Using SIESTA with LDA, we calculate the maximum zone-centre phonon frequency without LO shift of 13 crystals of the CsCl type one at a time, until one reaches 351.72 cm⁻¹ within 6.00 cm⁻¹.

Earlier calculations provide the volume per atom of every candidate, which we collect here.

\begin{tabular}{lr}
\hline
candidate & volume per atom (Å³) \\
\hline
MgPd & 15.0 \\
AlRh & 12.9 \\
GaRu & 13.2 \\
ZrRh & 16.9 \\
CuPd & 12.6 \\
ScRu & 15.5 \\
AlIr & 13.1 \\
ZnCo & 10.9 \\
YRh & 18.9 \\
NiB & 7.6 \\
AuMo & 16.0 \\
CoPt & 12.7 \\
NbCu & 14.3 \\
\hline
\end{tabular}

Earlier results for crystals of the CsCl type show that those with a larger volume per atom mostly have a lower maximum zone-centre phonon frequency without LO shift. We use this to guide the choice of candidates.

1. We begin with GaRu, which gives 227.26 cm⁻¹.
2. That lies below the target, so we look for a smaller volume per atom. The choice is NiB, whose volume per atom is 7.6 Å³, and the result is 349.09 cm⁻¹.

This is close enough to the target, so we have found the crystal in question.